Calculations with HSE06 (VASP) were run on one candidate after the other to find which of 12 crystals that contain selenium has a band gap of 1.5 eV, with a tolerance of 0.1 eV. All crystal structures were relaxed beforehand with PBE. For each candidate, the known mean atomic mass is given in the following table.

| candidate | structure | mean atomic mass (u) |
|---|---|---|
| SrZrAg2Se4 | Cmm2 | 88.8 |
| Zn3Cd3Te2Se2S2 | Pm | 84.2 |
| Hg2TeSe | P-4m2 | 151.9 |
| Pb2TeSe | R-3m | 155.2 |
| CdHg2Te2Se | I-4m2 | 141.3 |
| Zn2TeSe | Pmn2_1 | 84.3 |
| Mg2CdSe3 | P-3m1 | 66.3 |
| Ge3SnTe2Se2 | Pm | 93.7 |
| Cd5HgTeSe2S3 | Pm | 95.4 |
| Cd3TeSeS | P3m1 | 96.0 |
| Sb2Te2Se | Pm | 115.5 |
| HgSe | wurtzite | 139.8 |

The choice of candidates was guided by earlier results for crystals that contain selenium, in which those with a higher mean atomic mass mostly show a smaller band gap. Calculation starts with Mg2CdSe3, which gives 1.7 eV. As the value is above the target, Zn3Cd3Te2Se2S2 is chosen next for its higher mean atomic mass of 84.2 u, and it gives 1.4 eV. This matches 1.5 eV within the tolerance, and the search ends with this crystal.